This search covers 11 crystals of space group I4/mmm. The aim is a mean nearest-neighbour distance of 2.72 Å, with a tolerance of 0.03 Å, and the mean nearest-neighbour distance is computed with MACE-MPA-0 in MACE 0.3.16 for one candidate at a time.

Below is the mean atomic mass of each candidate, which is available before any of the new calculations.

```
candidate	mean atomic mass (u)
Sr4Ti2NbSnO12	42.5
CaPd2As2	80.6
CoNi4Si10	38.3
Ga2PdPt5	152.7
SrNi2Ge2	70.1
Zr3RuN4	53.8
Sr3V2O7	39.7
Ba4ZrHfTi2O12	55.3
NaCuO	34.2
TaPd3	125.1
Y2CuS4	52.8
```

Among crystals of space group I4/mmm, a higher mean atomic mass has mostly gone together with a larger mean nearest-neighbour distance in earlier results. That trend helps decide which candidate to try next.

The first candidate is Zr3RuN4, and its mean nearest-neighbour distance comes out as 2.23 Å.

The result is below the target, which points to a crystal with a higher mean atomic mass. Next is TaPd3 (125.1 u), giving 2.78 Å.

Too high. We therefore moved to a lower mean atomic mass and took CaPd2As2, with 80.6 u. It yields 2.68 Å.

After three runs, we stop here without a suitable crystal. To meet the target of 2.72 Å, the mean atomic mass should lie between 80.6 u and 125.1 u, as both our results and the search rule indicate. No remaining candidate has mean atomic mass in that interval. The closest we came was CaPd2As2, with 2.68 Å.